### Search among crystals with the Heusler structure for a target lattice parameter a

A search was made among 16 crystals with the Heusler structure for a lattice parameter a of 6.3090 Å, within 0.0400 Å, with each candidate calculated in turn using r2SCAN in VASP 6.6.1.

The table below gives the known mean atomic mass of each candidate.

```
candidate  mean atomic mass (u)
Li2MgIn                   38.25
HfGaNi2                   91.40
MnNi2Sn                   72.76
ZnCo2Ge                   63.97
HfAu2Sn                  172.78
ZnCu2Ge                   66.28
LiMg2Hg                   64.03
MnPt2Sn                  140.95
Mg2PdPt                   87.53
MnAlRu2                   71.02
MnPd2Sn                   96.62
Ta2NbIr                  161.76
MnInCo2                   71.91
ZnNi2Ge                   63.85
Sr2AuP                   100.80
CaCdPd2                   91.33
```

The choice of candidates was guided by earlier results for crystals with the Heusler structure, in which the lattice parameter a was mostly larger where the mean atomic mass was higher.

CaCdPd2 was calculated first, and its lattice parameter a was found to be 6.7188 Å. The value lay above the target, so the search moved to a lower mean atomic mass. For ZnNi2Ge, with 63.85 u, the calculation gave 5.7402 Å. A straight line through the last two results put the target at a mean atomic mass of about 79.82 u. Of the candidates left, MnNi2Sn came nearest, at 72.76 u, and it gave 6.0209 Å. By a linear estimate from the two latest results, the target corresponds to a mean atomic mass of about 81.90 u. The closest remaining candidate, Mg2PdPt at 87.53 u, yielded 6.2842 Å. The search concluded with Mg2PdPt, whose value of 6.2842 Å met the target.